Matching a required band gap within a set of crystals that contain lithium

Aim: among 10 crystals that contain lithium, find one with a band gap of 6.00 eV (tolerance 0.20 eV). Each candidate is calculated in turn with G0W0@LDA, using ABINIT 10.8.3. Geometries: taken from a prior relaxation with PBEsol.

Candidates with their known mean atomic mass:

| candidate | mean atomic mass (u) |
|---|---|
| LiBr (rock salt) | 43.42 |
| NaLiO (P4/nmm) | 15.31 |
| LiCl (wurtzite) | 21.20 |
| LiTaO3 (cubic perovskite) | 47.18 |
| Li2Te (antifluorite) | 47.16 |
| LiCl (rock salt) | 21.20 |
| LiF (rock salt) | 12.97 |
| LiI (rock salt) | 66.92 |
| LiNbO3 (Amm2) | 29.57 |
| KLiS (P4/nmm) | 26.03 |

Past results for crystals that contain lithium: where the mean atomic mass is higher, the band gap is mostly smaller. Choosing candidates on that basis. Began with LiCl (wurtzite) and got 8.88 eV. Since the last result is too high, tried LiBr (a higher mean atomic mass, 43.42 u) and got 7.28 eV. From a linear estimate the target should lie at a mean atomic mass of about 61.20 u. The nearest candidate still untried is LiI, at 66.92 u, which gives 6.11 eV. This crystal meets the target of 6.00 eV. Search ended after three runs.